**Crystals that contain nickel screened for a target density**

Out of 11 crystals that contain nickel, one with a density of 4.4 g/cm³ is wanted, within 0.3 g/cm³. The density of each candidate is calculated separately, with MACE-MPA-0 in MACE.

Below is a table of the candidates and their known mean atomic mass.

| candidate | mean atomic mass (u) |
|---|---|
| CoNiOsSi6 (Imm2) | 52.93 |
| NiAu (CsCl type) | 127.83 |
| FeNiPdPt (Pmmm) | 104.01 |
| La2ZnGaNi8 (P-6m2) | 73.54 |
| Al5NiCu4 (Cm) | 44.78 |
| In2Ni3S2 (R-3m) | 67.12 |
| TiNiS2 (Imm2) | 42.67 |
| CaNiO2 (P4/mmm) | 32.69 |
| CoNiSn2 (P6/mmm) | 88.76 |
| HfGaNi (P-62m) | 102.30 |
| VNi3 (I4/mmm) | 56.76 |

The selection is guided by a trend seen in earlier results for crystals that contain nickel: a higher mean atomic mass mostly comes with a higher density.

First, NiAu is calculated, giving 14.7 g/cm³.

This is too high, so the next candidate has a lower mean atomic mass: CaNiO2, whose mean atomic mass is 32.69 u. It gives 4.5 g/cm³.

The result lies within the tolerance, which makes this the crystal the search set out to find.